Tuning the band gap of Ca3SbN (Pm-3m) through the pressure

At which pressure does the band gap of Ca3SbN (Pm-3m) reach 0.254 eV, within 0.006 eV? We answer this with WC calculations in Elk 10.4.9. The structures used here come from a prior relaxation with PBEsol. The calculations are limited to a fixed set of settings, namely 0, 1.5, 3 and 4.5 GPa.

At 0 GPa, the starting point, the result is 0.341 eV. With the first run already at an end of the range and its value too high, there was just one direction left to go. Moving that way to 1.5 GPa gave 0.298 eV.

A linear estimate through the two most recent results points to about 3.0 GPa. At 3 GPa, the nearest setting available, we get 0.256 eV. With the result inside the tolerance around the target of 0.254 eV, the search is complete.